The question addressed was at which biaxial strain in the (001) plane the density of SrTiO3 (cubic perovskite) attains 5.348 g/cm³, within 0.010 g/cm³. It was answered by LDA calculations performed with VASP. Calculations can be performed only at the following settings: -1.6, -0.8, 0, +0.8 and +1.6 %.

Initially, 0 % was used, and 5.291 g/cm³ was obtained.

So far the result is too low. It is known that stretching a crystal usually lowers its density. Accordingly, -0.8 % is chosen as the next setting, and 5.351 g/cm³ is obtained. This lies within the tolerance, and the search is ended.